Which of these 11 crystals that contain molybdenum has a density of 5.96 g/cm³, within 0.07 g/cm³? We calculate the density one candidate at a time, using GFN1-xTB in tblite. For every candidate, the mean atomic mass is known in advance. It is given below.

```json
[
  {"candidate": "LiMo3S6", "structure": "P-3m1", "mean atomic mass (u)": 49},
  {"candidate": "TiMo3Se8", "structure": "Pmm2", "mean atomic mass (u)": 81},
  {"candidate": "Ti5MoC6", "structure": "C2/m", "mean atomic mass (u)": 34},
  {"candidate": "TaWMo2Se3S5", "structure": "Pm", "mean atomic mass (u)": 79},
  {"candidate": "NbWMo2S8", "structure": "Cm", "mean atomic mass (u)": 60},
  {"candidate": "TiW2MoS8", "structure": "Pmm2", "mean atomic mass (u)": 64},
  {"candidate": "WMo3Se5S3", "structure": "P3m1", "mean atomic mass (u)": 80},
  {"candidate": "NbMo2Se3S3", "structure": "P3m1", "mean atomic mass (u)": 69},
  {"candidate": "Nb2Mo2SeS7", "structure": "P3m1", "mean atomic mass (u)": 57},
  {"candidate": "TlMo6Se8", "structure": "R-3", "mean atomic mass (u)": 94},
  {"candidate": "Nb2Mo2Se5S", "structure": "Pm", "mean atomic mass (u)": 80}
]
```

Earlier results on crystals that contain molybdenum are used here. In that group, the density is mostly higher where the mean atomic mass is higher.

WMo3Se5S3 is calculated first and gives 7.05 g/cm³.

Above target. Next candidate: NbWMo2S8, whose mean atomic mass is lower at 60 u. Result: 5.94 g/cm³.

This is the crystal that was looked for. The search ends after two runs.